Aim: find the pressure at which HfWO5 (I4mm) has a band gap of 1.67 eV, within 0.01 eV. Calculations with PBE in Quantum ESPRESSO 7.5. Only the following settings are open for runs: 0, 1.5, 3, 4.5 and 6 GPa.

The first calculation, at 0 GPa, yields 1.61 eV. The starting setting was the end of the available range, and its value was too low. The search can move in one direction only. Next: 1.5 GPa, giving 1.64 eV. A linear estimate gives about 3.0 GPa. Run at 3 GPa, nearest possible: 1.67 eV. That meets the target 1.67 eV within tolerance. Search stopped after three runs.